The band gap of Ta2O5 (Pmmn) should reach 2.373 eV, within 0.010 eV. The biaxial strain in the (001) plane needed for this is found from PBE calculations in Quantum ESPRESSO. Calculations are available only at the following settings: -1.5, -1, -0.5 and 0 %.

The run at 0 % comes first and gives 2.301 eV. Since the first run sat at the edge of the available settings and fell short, the next run uses -0.5 % from the remaining side. The result is 2.374 eV. The value falls inside the tolerance around the target, 2.373 eV, and the search ends.